I wanted to find the strain along [001] under uniaxial stress at which the mean nearest-neighbour distance of YPtBi (half-Heusler) reaches 2.8872 Å, within 0.0004 Å, using MACE-MPA-0+D3(BJ) calculations in MACE. My runs are restricted to a fixed set of settings, namely -0.8, 0, +0.8 and +1.6 %.

At 0 %, the first result was 2.8815 Å.

The last value was too low. Because stretching a crystal usually moves its atoms apart, I chose +1.6 % for the next run, and it gave 2.8870 Å. The result lies within the tolerance of the target, so no further runs are needed.